The task is to find, among 9 crystals of four elements, a crystal whose formation energy is -0.49 eV/atom within 0.07 eV/atom. Each candidate is calculated in turn with PBE, using VASP. The table below lists the mean atomic mass of every candidate, known beforehand.

```json
[
  {"candidate": "Sc2TiGeO7 (Cm)", "mean atomic mass (u)": 29.31},
  {"candidate": "Ca9GeSn2O3 (P-3m1)", "mean atomic mass (u)": 47.92},
  {"candidate": "In5PS4Cl2 (Amm2)", "mean atomic mass (u)": 67.02},
  {"candidate": "Ca2Li2AsP (Pmm2)", "mean atomic mass (u)": 33.32},
  {"candidate": "La2Ga5In5Co (I-4m2)", "mean atomic mass (u)": 96.88},
  {"candidate": "ScGeSbTe4 (Cmme)", "mean atomic mass (u)": 107.11},
  {"candidate": "MgCdW2O8 (P2)", "mean atomic mass (u)": 52.70},
  {"candidate": "FeCuGe2O6 (R3)", "mean atomic mass (u)": 36.06},
  {"candidate": "LuNiCuGe2 (P4/nmm)", "mean atomic mass (u)": 88.49}
]
```

Earlier results hold a useful trend for crystals of four elements. Their formation energies mostly rise with their mean atomic masses, so a higher mean atomic mass points to a higher formation energy, and this guides the choice. We start with ScGeSbTe4 and obtain -0.38 eV/atom. This is too high, so the next candidate has a lower mean atomic mass: La2Ga5In5Co, at 96.88 u. It gives -0.27 eV/atom. Against the rule of thumb, La2Ga5In5Co moved the value away from the target. The mean atomic mass alone does not decide the outcome. To bring the value down, a crystal with a lower mean atomic mass is needed. LuNiCuGe2, with a mean atomic mass of 88.49 u, gives -0.49 eV/atom. That meets the tolerance. The search ends here after three runs.